Finding the isotropic strain at which K2S (antifluorite) reaches a given minimum direct gap

The task is to find the isotropic strain for which the minimum direct gap of K2S (antifluorite) equals 2.76 eV, allowing 0.02 eV. Runs are done with PBE in the unnamed plane-wave code. We are restricted to -3, -2.5, -1.5, -1, -0.5, 0, +0.5, +1.5, +2 and +2.5 %. Any other setting cannot be run.

The first calculation, at +1.5 %, comes out at 2.35 eV. The value is too low, but a single run gives no direction. Tried 0 % next and got 2.50 eV. A straight line through the last two runs reaches the target at about −2.60 %. Nearest available setting is −2.5 %, which gives 2.77 eV. That meets the target of 2.76 eV within tolerance. No further runs needed.